The task: find the strain along [001] under uniaxial stress that gives ZrHfSi2O8 (I-4) a volume per atom of 9.801 Å³, within 0.010 Å³. We calculate with PBEsol in GPAW 26.7.0. Only a fixed set of settings is available: -2, -1, 0, +1 and +2 %.

Run one uses −1 % and yields 9.702 Å³. Physics points the way here: stretching a crystal usually gives it more volume. With the value too low, we pick +1 %. The result is 9.802 Å³. The result is within the tolerance, so no further run is needed.